**Finding the biaxial strain in its plane that gives Mo2SeS3 (single layer) a chosen band gap**

At which biaxial strain in its plane does the band gap of Mo2SeS3 (single layer) reach 1.516 eV, within 0.020 eV? This section answers the question with PBE calculations in CP2K. Calculations are available at 0, +0.5, +1 and +2 % and at no other settings.

At +0.5 %, the first run gives a value of 1.449 eV.
That is too low. To find out which way to move, a second run at +2 % is needed. It gives 1.133 eV.
A linear estimate from the last two runs puts the target near +0.18 %. The nearest setting we can use is 0 %. It gives 1.556 eV.
Neither 0 % nor +0.5 % gives a result within the tolerance, although 1.516 eV lies between their results and no setting exists between them. Of the two, 0 % is closer, with 1.556 eV. If we draw a straight line between the two results, it meets the target at about +0.19 %.